Using G0W0@PBE in ABINIT, we searched for the biaxial strain in the (001) plane giving a minimum direct gap of 7.06 eV for HBr (Cmc2_1), to within 0.01 eV. All structures had first been relaxed with r2SCAN+D3(BJ). The search was limited to the settings for which runs were possible, namely -2.4, -1.2, 0, +1.2 and +2.4 %.

Starting at −1.2 %, we obtained 7.11 eV. The result exceeded the target. To find the direction, a second run followed at 0 %, which gave 7.16 eV. From a straight line through the last two points, the target lay at about −2.4 %. The run at −2.4 %, the nearest setting, gave 7.06 eV. It was within the tolerance, so the search stopped there.